Among 11 films that contain titanium, a crystal is sought whose ionisation energy is 7.07 eV, to within 0.10 eV. For this purpose the ionisation energy is calculated candidate by candidate with PBE using GPAW 26.7.0.

The table below lists the band gap of the candidates, as obtained in earlier calculations.

| candidate | crystal structure | film | band gap (eV) |
|---|---|---|---|
| MgTi2O5(010) | Cmcm | 9.8 Å | 2.5 |
| TiS2(001) | Fd-3m | 9.8 Å | 0.2 |
| TiSnO4(110) | I4_1md | 9.5 Å | 2.1 |
| KLaTi2O6(100) | I-42m | 8.3 Å | 2.3 |
| TiWO4(001) | P2/c | 9.8 Å | 0.5 |
| TiSnPb2O6(010) | Amm2 | 12.0 Å | 2.1 |
| TiSiC2(10-10) | P6_3mc | 5.5 Å | 0.4 |
| TiWO5(100) | Pmn2_1 | 3.8 Å | 2.7 |
| HfTi2Si3C6(010) | Cm | 9.7 Å | 0.7 |
| Sr3Ca3Ti6S4O14(100) | – | 8 Å, S at the surface | 1.4 |
| ZrHfTi2O8(100) | I-4m2 | 10.2 Å | 3.0 |

Earlier results for films that contain titanium show that those with a larger band gap mostly have a higher ionisation energy. This is used to guide the choice of candidates. As the first candidate, TiSnPb2O6(010) is taken. Its ionisation energy comes out as 5.33 eV. The value is too low. The next candidate is therefore ZrHfTi2O8(100), whose band gap is larger, at 3.0 eV, and for which 7.03 eV is obtained. Since this value lies within the tolerance, the crystal is identified as the one that was sought, two runs having been made in all.